Biaxial strain in the (0001) plane as a control on the mean nearest-neighbour distance of LaYB6C6 (R3m)

Using PBEsol in VASP, we searched for the biaxial strain in the (0001) plane giving a mean nearest-neighbour distance of 1.6731 Å for LaYB6C6 (R3m), to within 0.0006 Å. Runs were possible only at -1, 0, +1 and +2 %.

A first run at 0 % gave 1.6655 Å. The value was too low. Since stretching a crystal usually moves its atoms apart, the next run used +2 %, which gave 1.6729 Å. This was within the tolerance, and the search ended after two runs.